**Candidates among crystals that contain ruthenium with a prescribed density**

Here the aim was a density of 8.452 g/cm³, within 0.070 g/cm³, among 10 crystals that contain ruthenium. Each candidate was calculated in turn at the PET-OMAD-S level in UPET.

Known values of the mean atomic mass for all candidates are given in the following table.

```
candidate       structure  mean atomic mass (u)
NiRu5Si3Ge3          Imm2                  72.2
TiAlRu2            P4/mmm                  69.2
RuWO4                Cmmm                  58.2
ZrRuSb       half-Heusler                 104.7
NbRuSb       half-Heusler                 105.2
Ru3OsSi4            Im-3m                  75.7
RuOs3Si4            Im-3m                  98.0
Ti2AlRu            P4/mmm                  55.9
TiRu2Si            P4/mmm                  69.5
NbAl2Ru3           P4/mmm                  75.0
```

In earlier results for crystals that contain ruthenium, those with a higher mean atomic mass were mostly found to have a higher density, and the candidates were selected accordingly. We began with NbRuSb, whose density comes out as 9.139 g/cm³. With the value above the target, we turned to RuOs3Si4, whose mean atomic mass is lower at 98.0 u, giving 12.954 g/cm³. For RuOs3Si4, the value departs from the target despite the rule of thumb, showing that the mean atomic mass is not all that matters. We proceeded with the search. Being too high, the value calls for a lower mean atomic mass. For Ti2AlRu, with 55.9 u, the result is 6.250 g/cm³. Following the linear estimate of about 69.7 u for the mean atomic mass, the next candidate was TiRu2Si (69.5 u), which yields 8.833 g/cm³. Assuming a linear relation between the last two points, the target corresponds to a mean atomic mass of roughly 67.5 u. Among the candidates left, TiAlRu2 is closest at 69.2 u, and it yields 8.448 g/cm³. Accordingly, this is the crystal being sought, found after five runs.